Here the goal is a density of 8.034 g/cm³ for Hf3GeSn4N8 (Pm), within 0.009 g/cm³, and the setting to vary is biaxial strain in the (100) plane. All runs use LDA in VASP 6.6.1. Keep in mind that calculations could only be done for -0.5, 0, +0.5 and +1 %.

Starting at −0.5 %, the result is 8.060 g/cm³. Given that stretching a crystal usually lowers its density and that the result is too high, +0.5 % is next. That run returned 7.968 g/cm³. A straight line through the last two runs reaches the target at about −0.22 %. The nearest available setting is 0 %, which gives 8.014 g/cm³. The search ends without a match. Results for −0.5 % and 0 % bracket 8.034 g/cm³, yet both miss the tolerance. Of the two, 0 % is closer (8.014 g/cm³). A linear estimate puts the target at about −0.22 %.